Calculations with PBE+D3(BJ) in the unnamed code are used to find which of 14 single layers that contain selenium has an effective hole mass of 2.906 mₑ. Candidates are taken one by one, and a deviation of up to 0.020 mₑ is accepted. Earlier calculations give the band gap for each candidate, as listed below.

| candidate | band gap (eV) |
|---|---|
| Hg3AsSe3SI | 1.80 |
| WMoSe4 | 1.52 |
| GaSe | 2.05 |
| ZnCd3Se4 | 2.05 |
| Ga2TeSe | 1.25 |
| Sn3Se5S | 0.78 |
| Zr3HfSe8 | 0.39 |
| MoSe2 | 1.56 |
| In2TeSe | 1.16 |
| Sn4Se5S3 | 0.81 |
| WMoSe3S | 1.53 |
| ZnSnSe2 | 1.34 |
| GeSnSe3S | 0.31 |
| W2SeS3 | 1.82 |

In single layers that contain selenium, as earlier results show, the effective hole mass mostly rises with the band gap: a larger band gap goes with a larger effective hole mass. This guides the search.

1. For a start, GeSnSe3S is taken. Its effective hole mass is 0.367 mₑ.
2. That is too low, so the next candidate has a larger band gap: GaSe, with 2.05 eV. It gives 2.901 mₑ.

This crystal is the one that was looked for, and the search ends after two runs.